Calculations with SevenNet-l3i5 in SevenNet 0.13.0 were used to locate the strain along [0001] under uniaxial stress at which the uniaxial stress of TiCo2 (P6_3/mmc) came to −4.188 GPa, within 0.400 GPa. Only the settings -2, -1, +1 and +2 % were available for the calculations.

The first run, at −1 %, gave −1.991 GPa. The result was too high, so the next setting was taken on the side indicated by the relation that more stretching needs more tensile stress. −2 % was then calculated, giving −4.039 GPa. The target of −4.188 GPa was thus met within the tolerance, and no further runs were made.